Tuning the volume per atom of CsPH2O4 (P2_1) through the biaxial strain in the (001) plane

My goal was a volume per atom of 14.21 Å³ for CsPH2O4 (P2_1), within 0.02 Å³, by adjusting the biaxial strain in the (001) plane. I did the calculations in the unnamed plane-wave code at the r2SCAN level. Of all the settings, only -2.4, -1.6, -0.8 and 0 % are open to me for runs.

I began with -0.8 %, which gave 14.51 Å³. The last result was too high, and since stretching a crystal usually gives it more volume, -2.4 % was the sensible next setting. That run gave 14.20 Å³. This is close enough to 14.21 Å³, and the search ended with that run. Interpolating between the runs, exactly 14.21 Å³ would be reached at about -2.348 %.